### Selecting from crystals that contain lead by longitudinal speed of sound

This search identifies, among 10 crystals that contain lead, a crystal whose longitudinal speed of sound equals 3.851 km/s within 0.090 km/s, calculating one candidate at a time (PBE, CP2K 2026.2).

Previously calculated volumes per atom of the candidates are given below.

```
candidate          volume per atom (Å³)
Ba2TiPbO6 (P4mm)                   15.3
SiPbO4 (F-43m)                     25.1
Ba6SnPbO2 (Fm-3m)                  34.6
SnPb4Te5 (I4/mmm)                  35.0
Pb2TeSe (R-3m)                     32.6
SnPb3Se2S2 (Pmmm)                  28.2
LaSnPb2 (P4/mmm)                   30.4
Pb6Te2Se3S (Cm)                    33.3
SiGe2Pb (P-4m2)                    27.3
Nb6SiPb (Pm-3)                     18.1
```

The choice is guided by earlier results for crystals that contain lead: those with a larger volume per atom mostly have a lower longitudinal speed of sound.

We start with SnPb3Se2S2, whose longitudinal speed of sound comes out as 3.567 km/s. To raise the result, the next candidate has a smaller volume per atom: SiGe2Pb at 27.3 Å³, yielding 3.888 km/s. With this result, the crystal matching 3.851 km/s is found.